**Setting the density of Ba2TaFeO6 (P4/mmm) by varying the strain along [100] under uniaxial stress**

We look for the strain along [100] under uniaxial stress that brings the density of Ba2TaFeO6 (P4/mmm) to 7.187 g/cm³, allowing a tolerance of 0.007 g/cm³. The calculations use MACE-MPA-0 in MACE. Since calculations could be done at -2.4, -1.2, 0, +1.2 and +2.4 % only, the question must be answered among these values.

A first calculation at +1.2 % yields 7.200 g/cm³. The value so far is too high. Since stretching a crystal usually lowers its density, the next setting to try is +2.4 %, which gives 7.165 g/cm³. So the search ends without a match. Between +1.2 % and +2.4 % the result passes through 7.187 g/cm³, but neither setting lands within the tolerance. The nearer is +1.2 % (7.200 g/cm³). Interpolating linearly, the target would be met at about +1.6 %.